The aim is to find the biaxial strain in the (001) plane that brings the density of WMo3Te5S3 (Pm) to 7.356 g/cm³, to within 0.020 g/cm³. Each run is a calculation with rev-vdW-DF2 in VASP 6.6.1. Calculations are available only at -1.6, -0.8, 0, +0.8 and +1.6 %.

The calculation at 0 %, the first in the series, gives 7.262 g/cm³. So far the value is too low. It is known that stretching a crystal usually lowers its density, and this points to -0.8 % as the next setting. The calculation there gives 7.350 g/cm³. The target is reached within the tolerance, and the search finishes here.